Selection of a crystal by formation energy from crystals of space group Im-3

Calculations with PBE in VASP are made for one candidate at a time, to find which of 11 crystals of space group Im-3 has a formation energy of −0.383 eV/atom within 0.020 eV/atom. The mean atomic mass of each candidate is already known and is listed below.

| candidate | mean atomic mass (u) |
|---|---|
| CaNi4Sb12 | 102 |
| NaFe4Sb12 | 100 |
| NiSb3 | 106 |
| SrOs4Sb12 | 136 |
| CoSb3 | 106 |
| LaOs4Sb12 | 139 |
| La12Ni6Pb | 117 |
| DyNi4P12 | 45 |
| LaRu4As12 | 85 |
| DyFe4P12 | 45 |
| Tb12Mn6Pb | 129 |

Earlier results for crystals of space group Im-3 indicate that a higher mean atomic mass mostly comes with a higher formation energy, and the candidates are chosen with this in mind. For Tb12Mn6Pb, taken first, the formation energy is found to be 0.037 eV/atom. Since the target has been exceeded, DyNi4P12 is chosen for its lower mean atomic mass of 45 u, and it gives −0.371 eV/atom. The target is met by this crystal, so no further candidates are examined.